# Finding the pressure at which LuAuSn (P6_3mc) reaches a given lattice parameter a

At which pressure does LuAuSn (P6_3mc) have a lattice parameter a of 4.5622 Å, within 0.0030 Å? The calculations below, done with PBEsol in GPAW 26.7.0, answer this. Settings other than 0, 1.5, 3, 4.5 and 6 GPa cannot be run.

The first run, at 0 GPa, gives 4.5979 Å. The value so far is too high. Since pressure usually shortens the lattice parameters, the next run was 3 GPa, which gave 4.5639 Å. This meets the target of 4.5622 Å within the tolerance, and the search stops after two runs.